## A crystal with a set Debye temperature among crystals of space group Pm-3m

Which of 14 crystals of space group Pm-3m has a Debye temperature of 556.2 K, within 20.0 K? Debye temperature is calculated one candidate at a time with PBE in VASP 6.6.1. Mean nearest-neighbour distance for each candidate, from earlier calculations:

| candidate | mean nearest-neighbour distance (Å) |
|---|---|
| Na4Br3F | 2.913 |
| Sc3GaSi | 2.691 |
| ZnCo3C | 2.021 |
| Na8SO3 | 2.515 |
| Cu4Br3Cl | 2.673 |
| YB6 | 1.827 |
| Na8SeS3 | 2.867 |
| Ge | 2.711 |
| Hf3TiN4 | 2.240 |
| Nb4C3N | 2.233 |
| Sn4As3P | 2.880 |
| Sc3AlN | 2.393 |
| Ce3ZrO8 | 2.287 |
| TiGa3N4 | 2.152 |

For crystals of space group Pm-3m, earlier results link a larger mean nearest-neighbour distance mostly to a lower Debye temperature, which guides the next choice. Beginning with Ce3ZrO8, the result is 472.0 K. The value lies below the target, and a candidate with a smaller mean nearest-neighbour distance is taken: TiGa3N4 (2.152 Å), which gives 617.8 K. The last two results, joined by a straight line, reach the target at a mean nearest-neighbour distance of approximately 2.209 Å. The next candidate is therefore Nb4C3N (2.233 Å), giving 738.1 K. Contrary to the guide, Nb4C3N is further off. Mean nearest-neighbour distance alone does not set the result. Continuing. To bring the result down, Hf3TiN4 was tried, having a larger mean nearest-neighbour distance of 2.240 Å. It gives 552.8 K. That meets the target. The search ends with this crystal after four runs.